Searching crystals that contain phosphorus for a given band gap

Which of 11 crystals that contain phosphorus has a band gap of 1.481 eV, within 0.070 eV? To answer this, the candidates are calculated one at a time with revPBE+D3(BJ) in Quantum ESPRESSO 7.5. The crystal structures had been relaxed with PBE before these calculations.

The mean atomic mass is already known for all candidates. It is given in the table below.

```
candidate     structure  mean atomic mass (u)
Al3GaP4          P6_3mc                 34.32
AlInSbP            P3m1                 73.63
GaAlP2              R3m                 39.66
Al3GaP2N2        Cmc2_1                 30.08
Al3As2P           I-4m2                 43.63
Ga2In2SbAsP2       Pmm2                 78.46
Al3InP4            Amm2                 39.96
GaInP2            P-4m2                 61.62
GaInSbP            P3m1                 84.32
Al4GaP5           I-4m2                 33.25
AlInBiP            P3m1                 95.44
```

Earlier work on crystals that contain phosphorus gives a rule. A higher mean atomic mass mostly means a smaller band gap. The search follows this rule. The search starts with Ga2In2SbAsP2. It gives 0.000 eV. The result is too low. The next candidate is Al4GaP5, with a lower mean atomic mass of 33.25 u. It gives 1.697 eV. A linear estimate from the last two results places the target near a mean atomic mass of 39.00 u. The closest remaining candidate is GaAlP2 (39.66 u). It gives 1.692 eV. The result is too high. The next candidate is Al3As2P, with a higher mean atomic mass of 43.63 u. It gives 1.548 eV. The result for Al3As2P is 1.548 eV. This meets the target.